To find the strain along [1-100] under uniaxial stress that gives TiSiC2 (P6_3mc) a minimum direct gap of 1.885 eV within 0.020 eV, I ran GLLB-SC calculations in GPAW. The geometries come from a prior relaxation with PBE. We can only run the calculations at -4.5, -3, -1.5 and 0 %.

The first setting is 0 %. The result is 1.991 eV. With the first run at the limit of the range giving a value that was too high, every remaining setting lies on one side of it. Next in line was -3 %, which gave 1.742 eV.

Drawing a straight line through the last two results puts the target near -1.3 %. I ran the nearest setting, -1.5 %, and got 1.873 eV. That is close enough to 1.885 eV, so no further runs are needed.